Using PBE in the unnamed plane-wave code, we look for the share of Li replaced by Na at which LiH2ClO (Cmcm) has a lattice parameter a of 7.8514 Å, give or take 0.0200 Å. Calculations are available only at the following settings: 0, 25, 50, 75 and 100 %.

A first run at 75 % yields 8.0169 Å.

The value is too high. With only one run we cannot tell the direction, so we try 100 % next and get 8.0765 Å.

Fitting a straight line to the last two runs places the target at about 6 %. We take 0 %, the nearest available setting, which yields 7.7076 Å.

From a straight line through the last two points, the target should lie near 39 %. The nearest setting we can use is 50 %, and it gives 7.9654 Å.

Drawing a straight line through the last two results, we expect the target near 28 %. We run the closest available setting, 25 %, and get 7.8455 Å.

Since this is close enough to 7.8514 Å, within the tolerance, no further runs are needed. The search took five runs in total.